Picking one of the crystals that contain manganese by its mean nearest-neighbour distance

Here we search 11 crystals that contain manganese for a mean nearest-neighbour distance of 2.82 Å. The tolerance is 0.01 Å. We calculate one candidate after the other with PBEsol in VASP.

Here is the mean atomic mass of each candidate. These values are already known.

```
candidate	structure	mean atomic mass (u)
Li3Mn3SbO8	C2/m	29.03
BaMnS3	P6_3/mmc	57.69
Mn2FePd4Pt	Pmm2	98.31
LuMn2	cubic Laves	94.95
MnGeTeSe	R3m	83.53
MnNi5CuPt	Pmmm	75.88
MnZn2Al2Ni3	P4/mmm	51.97
MnZnTe2	P4/mmm	93.88
MnCdTe2	P4/mmm	105.64
MgMn2Co	F-43m	48.28
LaMnSi2	P4/mmm	62.50
```

To choose, we use what earlier results show for crystals that contain manganese. Those with a higher mean atomic mass mostly have a larger mean nearest-neighbour distance as well.

Our first calculation is for MnZn2Al2Ni3. It gives 2.48 Å. Too low. The next candidate should have a higher mean atomic mass. We choose MnGeTeSe, whose mean atomic mass is 83.53 u, and get 2.75 Å. The linear estimate from the last two results is a mean atomic mass of about 91.71 u. MnZnTe2, at 93.88 u, is the nearest one left. Its result is 2.82 Å. So the search ends here, after three runs. This is the crystal we wanted.